At which biaxial strain in the (110) plane does the volume per atom of BaSr2Ge3O9 (P4/mmm) reach 11.89 Å³, within 0.04 Å³? Calculations with PET-OMAD-S in UPET 0.3.1 answer this. Only the settings 0, +1.5, +3 and +4.5 % are available for a run, and the search stays within them.

The search begins at 0 %, which gives 11.33 Å³.

So far the value is too low. We know that stretching a crystal usually gives it more volume. This points to +1.5 % as the next setting, and it yields 11.59 Å³.

Drawing a straight line through the last two results, we expect the target at about +3.2 %. The closest setting we can use is +3 %, which yields 11.87 Å³.

This lies within the tolerance, so the search stops after three runs.